### Target mean nearest-neighbour distance of BaS (rock salt): scan over pressure

This search looked for the pressure at which BaS (rock salt) had a mean nearest-neighbour distance of 3.1953 Å, within 0.0030 Å. All runs used PBE in CP2K. Runs were limited to 0, 1, 2 and 3 GPa, and the answer was sought among these settings only.

The first run, at 0 GPa, gave 3.2421 Å.

Because pressure usually brings the atoms closer together, a value that was too high pointed towards 2 GPa. The run at 2 GPa gave 3.1940 Å. With this result inside the tolerance, the search was complete after two runs.